**Minimum direct gap across crystals of three elements: search for a target value**

Candidates come from a set of 9 crystals of three elements, and MS2 calculations in VASP 6.6.1 give the minimum direct gap of each in turn until one reaches 4.076 eV, within 0.100 eV. All calculations use structures relaxed beforehand with PBEsol. Below, each candidate appears with its known mean atomic mass.

```
candidate  structure  mean atomic mass (u)
MoPb2O5         C2/m                    74
Al4SbAs3       I-42m                    57
HfSiO4          Cmmm                    45
GeSiC2           R3m                    31
LiRhO2          R-3m                    35
Al7InN8       P4/mmm                    26
InAlSb2         P3m1                    96
Os4Si3Ge          R3                   115
In2Si2O7        C2/m                    36
```

Earlier results for crystals of three elements show that those with a higher mean atomic mass mostly have a smaller minimum direct gap. This guides the choice of the next candidate. The first candidate is MoPb2O5, with a minimum direct gap of 3.019 eV. This is too low, so the next candidate has a lower mean atomic mass: HfSiO4, at 45 u. It gives 2.133 eV. Contrary to the rule of thumb, HfSiO4 lands further from the target, which shows that the mean atomic mass is not the only factor. We continue. To bring the result up toward the target, we choose a lower mean atomic mass: GeSiC2 with 31 u, giving 2.269 eV. To bring the result up toward the target, we choose a lower mean atomic mass: Al7InN8 with 26 u, giving 4.048 eV. With this result, the crystal matches the target, and the search finishes.